The task is to identify which of 11 crystals of two elements reaches a Young's modulus of 67.8 GPa within 10.0 GPa. Calculations with SevenNet-l3i5+D3(BJ) in SevenNet 0.13.0 treat one candidate at a time. Earlier calculations give the formation energy of each candidate, listed in the following table.

```
candidate	structure	formation energy (eV/atom)
MoS2	P6_3/mmc	-1.01
PBr3	P6_3	-0.58
ZnO	rock salt	-1.35
HfO2	fluorite	-3.56
Sc2Te3	R-3m	-1.21
ZrSe2	CdI2 type	-1.32
Sb2Se5	C2/m	-0.06
Sb2Te3	R-3m	-0.14
SnSe2	CdI2 type	-0.37
CsN3	P4/mmm	-0.28
SiO2	rutile	-2.73
```

Within crystals of two elements, earlier results link a higher formation energy to a smaller value of Young's modulus in most cases. The candidates are chosen accordingly. Starting with SnSe2, the Young's modulus is found to be 38.9 GPa. To raise the value, the next candidate is PBr3, with a lower formation energy of -0.58 eV/atom. Its result is 10.3 GPa. With PBr3, the result moved away from the target. The formation energy is therefore not all that counts, and further candidates are needed. Because the result is too low, MoS2 is calculated next. Its formation energy of -1.01 eV/atom is lower, and it yields 74.6 GPa. This is the crystal that was looked for, and the search ends.